## Search over biaxial strain in the (0001) plane for a prescribed mean nearest-neighbour distance in AlN (wurtzite)

Target: a mean nearest-neighbour distance of 1.8843 Å (tolerance 0.0020 Å) for AlN (wurtzite), adjusted through the biaxial strain in the (0001) plane. Method: PBE, VASP 6.6.1. Within this data set, the setting takes the values -1.5, -0.75, 0, +0.75 and +1.5 % only.

The first run, at 0 %, gives 1.9016 Å.

Because stretching a crystal usually moves its atoms apart and the present value is too high, setting −1.5 % was taken next. It gave 1.8840 Å.

The result agrees with the target of 1.8843 Å within the tolerance, so no further runs were made.